The task is to find the biaxial strain in the (0001) plane for which the density of WMoSe3S (P3m1) equals 8.113 g/cm³, allowing 0.020 g/cm³. Runs are done with CHGNet 0.3.0+D3(BJ) in the chgnet package. Only -2, -1, 0, +1 and +2 % can be run, and nothing else is available.

Began at 0 % and got 7.911 g/cm³. The result is too low, and stretching a crystal usually lowers its density. Moved to −2 % accordingly, which gives 8.100 g/cm³. That meets the target of 8.113 g/cm³ within tolerance. No further runs needed.